A formation energy to order: picking from crystals that contain indium

To find which of 12 crystals that contain indium reaches a formation energy of -0.343 eV/atom, to within 0.020 eV/atom, the candidates go through PET-OMAD-S+D3(BJ) calculations in UPET 0.3.1 one at a time. The table shows the volume per atom for every candidate, taken from earlier calculations.

```
candidate           volume per atom (Å³)
In4GeP2Te (I-42m)                   27.7
In6SbAs2P3 (P31m)                   26.9
Ga5InN6 (P3m1)                      11.8
LiInCd2Se4 (I-42m)                  25.9
Al2In5As6P (Imm2)                   25.4
GaInN2 (Pmc2_1)                     13.1
InAlN2 (I-42d)                      12.5
In6Sb2AsP3 (P31m)                   27.8
In2BN3 (Cmc2_1)                     11.1
Ga5In2P7 (R3m)                      21.0
GaInP2 (Amm2)                       22.0
InP (wurtzite)                      24.7
```

Within crystals that contain indium, earlier results link a larger volume per atom to a higher formation energy in most cases. That link steers the choice.

We begin with GaInP2. Its formation energy comes out as -0.241 eV/atom. The result lies above the target. We move to a crystal with a smaller volume per atom, Ga5In2P7 (21.0 Å³), and get -0.285 eV/atom. That is too high, so the next candidate should have a smaller volume per atom: GaInN2, at 13.1 Å³. It gives -0.351 eV/atom. This crystal meets the target, and the search stops here.